Screening crystals that contain copper by their Fermi velocity

Here we search 13 crystals that contain copper for one with a Fermi velocity of 3.4 ×10⁵ m/s, accepting a deviation of 0.2 ×10⁵ m/s. The calculations, made one candidate at a time, use AM05 in Quantum ESPRESSO. It should be mentioned that the crystal structures were taken from an earlier relaxation with PBEsol. To guide the search we use the mean atomic mass, which is known for each candidate and shown in the following table.

| candidate | mean atomic mass (u) |
|---|---|
| CuRu (WC type) | 82 |
| CuBiSe2 (R3m) | 108 |
| CuBiTe2 (R3m) | 132 |
| ZnCuO2 (P3m1) | 40 |
| CuRh (WC type) | 83 |
| ZrCu (CsCl type) | 77 |
| Cu2PdSn (Heusler) | 88 |
| Cu2Pt (Immm) | 107 |
| CuW (P4/nmm) | 124 |
| CoCu (WC type) | 61 |
| CoCu3 (Cmmm) | 62 |
| CuMo (P4/nmm) | 80 |
| NiCu (WC type) | 61 |

It helps to know a trend seen in earlier results for crystals that contain copper: a higher mean atomic mass usually comes with a higher Fermi velocity. We rely on this trend when picking candidates.

1. A first calculation is made for Cu2Pt. The result is 6.4 ×10⁵ m/s.
2. This is too high, so we next choose a crystal with a lower mean atomic mass: CoCu, whose mean atomic mass is 61 u. It gives 3.1 ×10⁵ m/s.
3. A linear estimate from the last two results suggests a mean atomic mass of roughly 65 u. Among those left, CoCu3 is the nearest, at 62 u. Its result is 3.4 ×10⁵ m/s.

This crystal therefore meets the target of 3.4 ×10⁵ m/s, and the search is complete. It took three runs.